The question is which of 10 crystals of three elements has an effective hole mass of 0.70 mₑ, within 0.06 mₑ. We calculate the effective hole mass for one candidate at a time, with mBJ in VASP. All structures come from a preceding relaxation carried out with PBEsol. For each candidate, the band gap is known from previous calculations, as listed here.

| candidate | structure | band gap (eV) |
|---|---|---|
| Si2As2O | Cmc2_1 | 1.65 |
| Sc2GaN3 | I4/mmm | 1.45 |
| MgCdO2 | P-4m2 | 2.85 |
| Ag3BiO3 | R3c | 2.13 |
| TaSbO5 | Cmcm | 3.50 |
| In4Sb3P | P-43m | 0.44 |
| MgSiO3 | Pnma | 7.27 |
| MgZnS2 | P3m1 | 4.08 |
| Al3GaSb4 | P3m1 | 1.05 |
| YAlN2 | P-4m2 | 2.13 |

For crystals of three elements, earlier results indicate that the effective hole mass is mostly larger when the band gap is larger. The next candidate is chosen with this in mind.

The first candidate is MgSiO3. Its effective hole mass comes out as 1.73 mₑ. That is too high, so a crystal with a smaller band gap is next: MgZnS2, with a band gap of 4.08 eV. It gives 0.70 mₑ. Hence this crystal is the one we set out to find, and the search ends.